### Which of the crystals of space group P-6m2 that contain selenium has the wanted band gap?

Which of 8 crystals of space group P-6m2 that contain selenium has a band gap of 0.52 eV, within 0.03 eV? We calculate the band gap with r2SCAN+D3(BJ) in VASP, one candidate at a time. All structures here are relaxed beforehand with PBE+D3(BJ). For each candidate, the table gives the known mean atomic mass.

| candidate | mean atomic mass (u) |
|---|---|
| In4Se3S | 91 |
| CdPbSeS | 108 |
| GaAuSeS | 94 |
| InHgSeS | 107 |
| Ga2TeSe | 87 |
| InSe | 97 |
| HgPbSeS | 130 |
| GaInSe2 | 86 |

Earlier results for crystals of space group P-6m2 that contain selenium show that those with a higher mean atomic mass mostly have a smaller band gap. We use this to guide the choice.

Our first choice, HgPbSeS, yields 0.00 eV. The result falls short, so we pick CdPbSeS, whose mean atomic mass is lower at 108 u. We obtain 0.00 eV. That is too low, so we turn to a crystal with a lower mean atomic mass: Ga2TeSe, with 87 u. It gives 0.53 eV. That value matches the target, 0.52 eV, and the search ends after three runs.